The aim here is to find the pressure at which Mg2Si (antifluorite) has a Young's modulus of 111.5 GPa, to within 1.0 GPa. The runs were done with PET-OMAD-S in UPET. Bear in mind that we can only look at 0, 2, 4 and 6 GPa, since those are the settings for which runs can be done here.

The first run, at 4 GPa, gives 115.4 GPa.

The result lies above the target. To learn which way to move, a second run was made at 6 GPa, and it gives 119.9 GPa.

From the last two runs, a linear estimate places the target at about 2.3 GPa. At 2 GPa, the closest available setting, the result is 108.4 GPa.

Here the available settings are simply too coarse. The target of 111.5 GPa falls between neighbouring settings 2 GPa and 4 GPa, and neither result is within the tolerance. Interpolating in a straight line gives about 2.9 GPa. The closest actual result is 108.4 GPa, for 2 GPa.